This memo tracks a search through 9 films with (11-20) faces that contain carbon for a surface energy of 0.42 J/m², within 0.07 J/m². Each candidate is run separately with PET-MAD-S 1.6+D3(BJ) in UPET 0.3.1. From earlier calculations, the candidates have the following values of mean nearest-neighbour distance:

\begin{tabular}{lrrr}
\hline
candidate & crystal structure & film & mean nearest-neighbour distance (Å) \\
\hline
Al2CS(11-20) & R3m & 3.4 Å & 2.00 \\
HfSiC2(11-20) & P3m1 & 4.9 Å & 1.94 \\
VAlC2(11-20) & R3m & 6.5 Å & 1.85 \\
TiSiC2(11-20) & R3m & 4.8 Å & 1.86 \\
BaMgC2O6(11-20) & R-3m & 7.6 Å & 1.49 \\
Na2PdC2(11-20) & P-3m1 & 8.9 Å & 1.89 \\
In2CS(11-20) & P3m1 & 7.6 Å & 2.24 \\
Al4C3(11-20) & R-3m & 6.7 Å & 1.94 \\
Sc2SeC(11-20) & P3m1 & 3.8 Å & 2.36 \\
\hline
\end{tabular}

Among films with (11-20) faces that contain carbon, those with a larger mean nearest-neighbour distance mostly have a lower surface energy, judging by earlier results. That shapes which candidate we try. For the first candidate, HfSiC2(11-20), the surface energy is 2.14 J/m². Since the value is too high, we try Sc2SeC(11-20), which has a larger mean nearest-neighbour distance of 2.36 Å. Result: 0.40 J/m². This is the crystal we were looking for, so the search stops after two runs.